**The formation energy of crystals that contain titanium: selection of a crystal with the wanted value**

Sought is the crystal among 11 crystals that contain titanium with a formation energy of −1.2858 eV/atom, within 0.1000 eV/atom. The formation energy is calculated one candidate at a time with MACE-MPA-0 in MACE.

Earlier calculations give the following values of mean nearest-neighbour distance for the candidates.

```
candidate    structure  mean nearest-neighbour distance (Å)
TiSi4C5            R3m                                 1.91
ZrTiO4            R-3m                                 2.12
ZrTi3Si4            Pm                                 2.50
TiNiSi            Pnma                                 2.40
CaTi3O6         P4/mmm                                 2.09
Ti2TaN3          P-6m2                                 2.17
Ti3AlSi          Pm-3m                                 2.47
Zr2HfTiO8        P-42m                                 2.01
TiTa2C3         I4/mmm                                 2.19
TiCoCu2           P4mm                                 2.48
TiNiPdPtSi4         Pm                                 2.42
```

In choosing among the candidates, use is made of the observation that, for crystals that contain titanium, a larger mean nearest-neighbour distance mostly goes with a higher formation energy. The search starts with Ti3AlSi, for which 0.1317 eV/atom is obtained. The result is too high. TiTa2C3, whose mean nearest-neighbour distance is smaller at 2.19 Å, follows and gives −0.7761 eV/atom. A linear estimate from the last two results places the target near a mean nearest-neighbour distance of 2.03 Å. The closest remaining candidate, Zr2HfTiO8 at 2.01 Å, yields −3.4604 eV/atom. A straight line through the last two results puts the target at a mean nearest-neighbour distance of about 2.16 Å. Ti2TaN3 comes nearest among those left (2.17 Å) and gives −1.3371 eV/atom. With four runs made in total, this crystal is identified as the one sought.